We now ask at which strain along [0001] under uniaxial stress the mean nearest-neighbour distance of Sn2PbSe3 (P-3m1) reaches 2.9781 Å, to within 0.0004 Å, and we answer this with calculations using PBEsol in VASP 6.6.1. In answering this, we are restricted to the settings at which a run can be made, namely -4.5, -3, -1.5 and 0 %.

Starting at 0 %, we obtain 2.9870 Å. We know that stretching a crystal usually moves its atoms apart. With the current value too high, this points us toward −1.5 %, and the run there gives 2.9835 Å. By a linear estimate from the last two runs, the target should lie at about −3.8 %. The run at −4.5 %, the nearest setting available, gives 2.9782 Å. That falls within the tolerance, so no further runs are needed, and the search is complete after three runs.